Aim: find the biaxial strain in the (0001) plane at which the Fermi velocity of WN (wurtzite) reaches 3.68 ×10⁵ m/s, within 0.03 ×10⁵ m/s. Calculations with PBEsol in Quantum ESPRESSO answer this. The choice of setting is limited to 0, +1.5, +3 and +4.5 %.

The search starts at +4.5 %. The result is 3.47 ×10⁵ m/s.

The value from the first run is too low. That run used an extreme setting, so only one direction is left. We take +1.5 % next. The result is 3.85 ×10⁵ m/s.

From the last two runs, a straight line puts the target at about +2.8 %. At +3 %, the closest setting, the run gives 3.66 ×10⁵ m/s.

This lies within the tolerance. The search is complete after three runs.